## Zn2GeSnO6 (R3): biaxial strain in the (0001) plane for a specified band gap

This search finds the biaxial strain in the (0001) plane for which Zn2GeSnO6 (R3) reaches a band gap of 3.61 eV, with a tolerance of 0.03 eV. Runs use HSE06@PBE in GPAW 26.7.0. Crystal structures were relaxed beforehand with PBE. Only the following settings are available for runs: -2, -1, 0, +1 and +2 %.

The search begins at 0 %, with a result of 3.37 eV. Below target, direction unknown. Next run at +2 %: 3.06 eV. A linear estimate from the last two runs puts the target at about -1.5 %. The run at -2 %, the closest setting, gives 3.63 eV. This is close enough to 3.61 eV. The search is complete.